**Search over biaxial strain in the (001) plane for a target band gap of Al6As5P (Pm)**

For Al6As5P (Pm), I searched for the biaxial strain in the (001) plane that brings the band gap to 0.98 eV ± 0.03 eV. All runs used LDA in GPAW 26.7.0. The crystal structures were relaxed beforehand with r2SCAN. I can only run calculations at the following settings: -4.5, -3, -1.5 and 0 %.

Starting point: -1.5 %, result 1.13 eV. The value is above the target. To find the direction, I tried 0 %, which gave 1.25 eV. A straight line through the last two runs reaches the target at about -3.4 %. The nearest available setting is -3 %, which gave 0.96 eV. The result lies within the tolerance of the target, so no further runs are needed.